Here I look among 13 crystals that contain nitrogen for one with an effective electron mass of 0.25 mₑ within 0.02 mₑ, calculating each candidate in turn with HSE06 in VASP. I took the crystal structures from earlier relaxations with r2SCAN. From earlier calculations, the candidates have the following minimum direct gaps.

```
candidate   structure  minimum direct gap (eV)
YSc2In2N5         R3m                     2.84
ScIn2N3          Immm                     2.38
ScGa5N6          P3m1                     3.31
Si2GeSn3N8         Cm                     2.40
Al2PN          Pmc2_1                     1.56
ScAl5N6          P3m1                     4.32
ScIn5N6          P3m1                     1.22
Sc2In2BN5         R3m                     2.47
Si3Ge2SnN8         Cc                     4.39
Sc2AlGaN4        P3m1                     3.97
BaHfN2O8        P-3m1                     5.06
Mg2TaN3          C2/m                     2.51
HfSi3Ge2N8         Cc                     4.53
```

Earlier results for crystals that contain nitrogen show that those with a larger minimum direct gap mostly have a larger effective electron mass. I use this to choose the next candidate. For BaHfN2O8, my first candidate, I obtain 0.73 mₑ. Too high. I move to a smaller minimum direct gap and choose YSc2In2N5 (2.84 eV), which gives 0.55 mₑ. To bring the value down I need a smaller minimum direct gap, so I calculate ScIn5N6 (1.22 eV) and find 0.14 mₑ. I draw a straight line through the last two results. It meets the target at a minimum direct gap near 1.65 eV, so I take Al2PN, with 1.56 eV, and get 0.26 mₑ. With this I have found the crystal for the target of 0.25 mₑ after four runs.